The target is a minimum direct gap of 3.085 eV ± 0.030 eV for SnO2 (rutile). The biaxial strain in the (110) plane is varied, and each setting is evaluated with GLLB-SC in GPAW 26.7.0. The crystal structures used here had previously been relaxed with r2SCAN. Runs can be carried out at -0.75, 0, +0.75 and +1.5 % and at no other settings.

The first setting tested was -0.75 %, giving 3.278 eV. The first run was made at the extreme end of the available settings, and its result was too high. Only settings on one side therefore remain, and +0.75 % was taken next. It gave 2.916 eV.

From a straight line through the last two points, the target is expected at approximately +0.05 %, so the nearest available setting, 0 %, was used next, giving 3.097 eV. With this result inside the tolerance, the search was concluded after three runs.